At which pressure does the Fermi velocity of LaZn2 (P6/mmm) reach 4.355 ×10⁵ m/s within 0.030 ×10⁵ m/s? Determined by calculations with PBE in FLEUR MaX-R8.1. Prior structure relaxation: PBEsol. Only the settings 0, 1, 2, 3 and 4 GPa are available for runs.

The first run, at 1 GPa, gives 4.198 ×10⁵ m/s. The value is too low, and the direction is not yet known. A second run at 2 GPa gives 4.345 ×10⁵ m/s. The search is complete after two runs, as this result lies within tolerance.